# Films with (001) faces screened by ionisation energy

Of 11 films with (001) faces, one with an ionisation energy of 7.181 eV, within 0.200 eV, is sought. Each candidate is calculated in turn with LDA in SIESTA. The crystal structures were relaxed beforehand with PBE.

Values of band gap from earlier calculations are as follows.

```
candidate	crystal structure	film	band gap (eV)
SrMoO4(001)	I4_1/a	6.1 Å	3.7
CdAs(001)	Pbca	8.2 Å	0.7
Li2InCuP2(001)	–	7 Å, Li at the surface	0.6
HfGeO4(001)	I4_1/a	7.9 Å	3.4
OsS2(001)	Pa-3	8.5 Å	0.4
Ba2MnO3(001)	C2/c	19.0 Å	0.6
NaBiSe2(001)	Fd-3m	6.0 Å	1.7
Al4SiO8(001)	C2/m	14.8 Å	2.4
ScAlN2(001)	–	9 Å, Al at the surface	0.4
Ag2SO4(001)	Fddd	9.2 Å	1.4
ZrSiO4(001)	I4_1/a	8.0 Å	3.9
```

Earlier results for films with (001) faces show that those with a larger band gap mostly have a higher ionisation energy. This guides the choice among the candidates.

For Ba2MnO3(001), the first candidate, the ionisation energy is 1.944 eV.

Too low, so a crystal with a larger band gap is next: ZrSiO4(001), with band gap 3.9 eV. It gives 7.657 eV.

Estimate (straight line, last two results): band gap of 3.6 eV. Remaining candidate closest to it: SrMoO4(001), 3.7 eV. Result: 7.085 eV.

The result matches the target 7.181 eV, so this is the crystal looked for. The search stops after three runs.